The task is to find, among 10 crystals of two elements, a crystal with a density of 8.72 g/cm³, to within 0.20 g/cm³. Each candidate is calculated separately with PBE in VASP. The mean atomic mass of every candidate is known beforehand and is shown below.

```
candidate,structure,mean atomic mass (u)
MnO2,P4_2/mnm,29.0
Pt3Te4,R-3m,156.5
Al2Sn,CdI2 type,57.6
TiMn2,P6_3/mmc,52.6
BeTe2,Pa-3,88.1
CoSb2,P2_1/c,100.8
ZnAg2,I4/mmm,93.7
Pt2Ge,P6_3/mmc,154.3
BiSb,NiAs type,165.4
SrF2,rutile,41.9
```

Among crystals of two elements, a higher mean atomic mass has mostly gone with a higher density in earlier results. This helps us decide which candidate to try.

We start the search with Al2Sn and obtain 4.57 g/cm³. The result falls short of the target. So we look for a higher mean atomic mass and take CoSb2, with 100.8 u. Its result is 8.20 g/cm³. Too low. To bring the value up, we move to a higher mean atomic mass. The next candidate is Pt2Ge with 154.3 u, and it gives 16.02 g/cm³. Let us take stock. The results so far, combined with the rule that guided our choices, say that the crystal we seek should have a mean atomic mass between 100.8 u and 154.3 u. Checking the list of untried candidates, we find none in this range. The search therefore ends without a find. For comparison, the closest value seen across three runs was 8.20 g/cm³, for CoSb2.